The aim is to identify, among 10 crystals that contain cadmium, one with a density of 6.360 g/cm³ within 0.100 g/cm³. The candidates are calculated one after the other with PBEsol in SIESTA. The following table gives the mean atomic mass of the candidates, which is available before any calculation is made.

| candidate | mean atomic mass (u) |
|---|---|
| CdHg4Se5 (I-4m2) | 131.0 |
| ZnBe2CdO4 (Pm) | 32.5 |
| Cd3Pb9Te6SeS5 (Cm) | 133.6 |
| CdHg2Se2S (Imm2) | 117.3 |
| Cd4Te3Se (R3m) | 113.9 |
| CdPt (P4/mmm) | 153.7 |
| Cd6Te2SeS3 (P3m1) | 92.1 |
| Sc2CdO4 (spinel) | 38.0 |
| AlCdCuHgSe4 (I-4) | 89.9 |
| NaCdCl3 (cubic perovskite) | 48.4 |

Among crystals that contain cadmium, earlier results indicate that the density is mostly higher where the mean atomic mass is higher. The candidates are selected with this in mind.

A value of 5.475 g/cm³ results for Cd6Te2SeS3, the first candidate.

Since the value falls short of the target, a candidate with a higher mean atomic mass is chosen, namely Cd4Te3Se (113.9 u). The calculation yields 5.759 g/cm³.

The value is too low. The next candidate is therefore CdHg4Se5, whose mean atomic mass is higher, at 131.0 u, and for which 7.362 g/cm³ is obtained.

A linear estimate from the last two results puts the target at a mean atomic mass of about 120.3 u. The closest remaining candidate is CdHg2Se2S (117.3 u), for which 7.027 g/cm³ is obtained.

After four runs, the search was ended without a match. On the basis of the results obtained and the rule that guided the search, the wanted crystal would be expected to have a mean atomic mass between 113.9 u and 117.3 u, but none of the untried candidates falls in that interval. The closest result was obtained for Cd4Te3Se, with 5.759 g/cm³.